**Locating the target work function in a screen of films that contain germanium**

Which of 10 films that contain germanium has a work function of 4.564 eV, within 0.040 eV? We calculate the work function for one candidate at a time, with r2SCAN in the unnamed code.

Earlier calculations have already provided the mean nearest-neighbour distance of every candidate:

| candidate | crystal structure | film | mean nearest-neighbour distance (Å) |
|---|---|---|---|
| Ni2SiGe(001) | P2_1 | 9.2 Å | 2.288 |
| TiVGe4(110) | F222 | 4.2 Å | 2.566 |
| NiRuGe2(001) | P2_1 | 14.2 Å | 2.388 |
| ThGe2(001) | Cmcm | 7.9 Å | 2.720 |
| Ni3SiGe2(001) | – | 9 Å, Si at the surface | 2.291 |
| CaSiGe(11-20) | R3m | 11.8 Å | 2.605 |
| TiVSi2Ge2(110) | F222 | 4.1 Å | 2.405 |
| LaCo2Ge2(100) | I4/mmm | 6.0 Å | 2.423 |
| BaAg2Ge2(100) | – | 9 Å, Ag at the surface | 2.716 |
| ReGe2(100) | C2/m | 12.0 Å | 2.524 |

In earlier results for films that contain germanium, the work function is mostly smaller where the mean nearest-neighbour distance is larger. This is used to pick candidates. We start with ReGe2(100). Its work function comes out as 4.716 eV. Too high. We move to a larger mean nearest-neighbour distance and take CaSiGe(11-20) (2.605 Å), which gives 3.099 eV. The last two results, joined by a straight line, point to a mean nearest-neighbour distance near 2.532 Å. Among those left, TiVGe4(110) at 2.566 Å is closest, and it gives 4.530 eV. With the target, 4.564 eV, met, this is the crystal sought. The search ends after three runs.